Target: a lattice parameter a of 4.2536 Å for Zn3GaNi3Sb (Amm2), within 0.0060 Å, set by pressure. Runs use SevenNet-l3i5 in SevenNet 0.13.0. Runs can be performed at 0, 4, 8 and 12 GPa and at no other setting.

A first run at 0 GPa yields 4.3017 Å.

So far the value is too high, and pressure usually shortens the lattice parameters. This points to 4 GPa, which gives 4.2682 Å.

The last step went the right way but not far enough, so the next run is at 8 GPa, further on. It gives 4.2363 Å.

No setting meets the tolerance. The target 4.2536 Å lies between the results for 4 GPa and 8 GPa, but neither is close enough. The nearest is 4 GPa, with 4.2682 Å. Linear interpolation reaches the target at about 5.8 GPa.